We look for the pressure at which BaSc2SnO6 (R32) has a band gap of 1.269 eV, within 0.004 eV. The runs use PBEsol in VASP. Calculations exist for 0, 4, 8, 12 and 16 GPa and for no other settings.

A first calculation at 0 GPa returns 1.210 eV. The first run used an end setting and gave a value that was too low. Only settings on one side remain. The next is 8 GPa, which gives 1.243 eV. The linear estimate is about 14.3 GPa. We use 16 GPa, the nearest setting, and obtain 1.296 eV. From the last two runs, a straight line hits the target at roughly 11.9 GPa. At 12 GPa, the closest setting, the result is 1.268 eV. This is within the tolerance, so the search ends.